For CdTe (wurtzite), we look for the thickness of a film with (11-20) faces that brings the minimum direct gap to 2.9 eV, to within 0.1 eV, using HSE06@PBE calculations in GPAW 26.7.0. Structure relaxation was done separately, with PBE, ahead of the calculations reported here. The available settings are limited to 4.7, 7, 9.4 and 11.7 Å.

We start at 7 Å, which gives 2.4 eV. The value is too low so far. One run is not enough to tell which direction helps, so we try 11.7 Å next, which gives 2.0 eV. The result moved the wrong way, so 4.7 Å, on the other side, comes next. It gives 2.9 eV. Close enough to 2.9 eV, so no further runs are needed.

For reference, the runs described so far are collected below in the order in which they were made.

| thickness (Å) | minimum direct gap (eV) |
|---|---|
| 7 | 2.4 |
| 11.7 | 2.0 |
| 4.7 | 2.9 |